Search over biaxial strain in the (001) plane for a target in-plane stress in ZnCu2GeSe4 (I-42m)

This search aimed to find the biaxial strain in the (001) plane that brings the in-plane stress of ZnCu2GeSe4 (I-42m) to 1.5 GPa, within 0.2 GPa. All runs used HSE06 in the unnamed plane-wave code. Runs were only possible at -2, -1, +1 and +2 %.

Starting at +1 %, we obtained 0.8 GPa. Because more stretching needs more tensile stress and the last result was too low, the next setting followed directly: +2 %. Its run gave 1.5 GPa. The value was within the tolerance, so we stopped after two runs.